The task is to find the biaxial strain in the (0001) plane at which ZnCdSi2O6 (R3) has a density of 5.60 g/cm³, to within 0.02 g/cm³. The calculations use r2SCAN in VASP. Only 0, +1.5, +3 and +4.5 % can be chosen as settings for a run.

Our first calculation is at +4.5 %. It gives 5.27 g/cm³. So far the result is too low. We know that stretching a crystal usually lowers its density, and this tells us which side to move to. The next setting is +3 %, and it gives 5.36 g/cm³. A straight line through the last two runs reaches the target at about -1.0 %. The nearest setting available is 0 %, and it gives 5.59 g/cm³. This is close enough to 5.60 g/cm³, so the search is complete after three runs.